Question: which of 10 crystals that contain boron has a density of 1.957 g/cm³, within 0.100 g/cm³? The density is calculated with PET-OMat-S+D3(BJ) in UPET, one candidate at a time. For all candidates, the mean atomic mass is already available:

| candidate | mean atomic mass (u) |
|---|---|
| MgB2Cl8 (P-3m1) | 30.0 |
| InBAsP (R3m) | 57.9 |
| GaIn2BP4 (Pm) | 54.3 |
| Al3B2SbAs4 (Cm) | 52.4 |
| B3PN2 (Imm2) | 15.2 |
| ScB5N6 (P-62m) | 15.3 |
| Li3BN2 (I4_1/amd) | 9.9 |
| AlB3P4 (P-6m2) | 22.9 |
| B2PN (P-6m2) | 16.7 |
| RbBe2BO3F2 (R32) | 22.3 |

Since earlier results for crystals that contain boron mostly pair a higher mean atomic mass with a higher density, the search is guided by the mean atomic mass.

The first candidate is Al3B2SbAs4. Its density comes out as 4.342 g/cm³.

The result is above the target. A lower mean atomic mass is needed, so B3PN2 (15.2 u) comes next and gives 3.341 g/cm³.

To lower the result, the next crystal has a lower mean atomic mass: Li3BN2, 9.9 u, giving 1.862 g/cm³.

This matches the target of 1.957 g/cm³, so this crystal is the one sought. The search ends after three runs.